# Finding the biaxial strain in the (0001) plane that gives LiPt2Sn (P6_3/mmc) a target density

The target here is a density of 11.78 g/cm³ for LiPt2Sn (P6_3/mmc), accepted within 0.01 g/cm³. Runs at different values of the biaxial strain in the (0001) plane are calculated with PBE in VASP until one meets it. No run can be made at settings other than -0.75, 0, +0.75 and +1.5 %.

A first run is made at 0 %. It gives 11.85 g/cm³. So far the value is too high. It is known that stretching a crystal usually lowers its density, and this points to +1.5 % as the next setting. The run there returns 11.69 g/cm³. A linear estimate from the last two results places the target near +0.66 %. The next run is therefore at +0.75 %, the closest setting available, and it gives 11.78 g/cm³. With this result inside the tolerance, the workflow stops, having used three runs in total.